# HgRu3C (Pm-3m): finding the share of C replaced by B that gives the wanted volume per atom

At what share of C replaced by B does the volume per atom of HgRu3C (Pm-3m) reach 14.248 Å³, within 0.020 Å³? We answer this with PBE calculations in VASP 6.6.1. Only a fixed set of settings can be run: 0, 33.3, 66.7 and 100 %.

First run: at 0 %, we get 13.824 Å³. Since the first setting was at the end of the list and gave a value that is too low, the remaining settings all lie on one side. We take 33.3 %. The result is 13.996 Å³. A straight line through the last two runs reaches the target at about 82 %. The nearest available setting is 66.7 %. It gives 14.131 Å³. The linear estimate from the last two runs is about 96 %. The nearest setting is 100 %. There we get 14.244 Å³. The search ends here, after four runs, since this result meets the target within the tolerance.